The target is a band gap of 1.60 eV for BaMoS4 (I4_1/a), with a tolerance of 0.03 eV. The setting varied is the thickness of a film with (001) faces. Each run uses PBEsol in GPAW 26.7.0. Calculations are available only at 4.1, 8.1, 12.2 and 16.2 Å.

The first run is at 16.2 Å. It gives 1.05 eV. The first run used an extreme setting. Its value was too low. Only settings on one side remain. The next run uses 12.2 Å. It gives 1.13 eV. The last step went the right way but not far enough. The next run is at 8.1 Å, further on. It gives 1.26 eV. The change was in the right direction but too small. So the search moves on to 4.1 Å. The value there is 1.62 eV. The result matches the target of 1.60 eV within the tolerance. No further run is needed.